For ZnO (zinc blende), the task is to find the share of Zn replaced by Pb at which the lattice parameter a equals 4.676 Å to within 0.006 Å. The runs below are r2SCAN calculations done in the unnamed code. The runs can only be made at the following settings: 0, 3.7, 6.25 and 12.5 %.

The search begins with a run at 3.7 %, which gives 4.587 Å.

The value is below the target. With only one run, the direction is not yet known, so we try 12.5 % next, which gives 4.675 Å. This is within the tolerance, so the search ends after two runs.